The question was what strain along [0001] under uniaxial stress brings the density of Nb2CN (R-3m) to 7.937 g/cm³, give or take 0.004 g/cm³. I searched for the answer with PBEsol in VASP. Any run I do has to be at one of -0.8, 0, +0.8 and +1.6 %, as no other settings are possible.

I began with 0 %, which gave 7.964 g/cm³. The value so far was too high. Since stretching a crystal usually lowers its density, I knew which side to go to, and the next run at +1.6 % gave 7.905 g/cm³. From a linear estimate based on the last two results, the target should lie near +0.73 %. I ran the closest available setting, +0.8 %, and got 7.935 g/cm³. This meets the target of 7.937 g/cm³ within the tolerance, and I ended the search after three runs.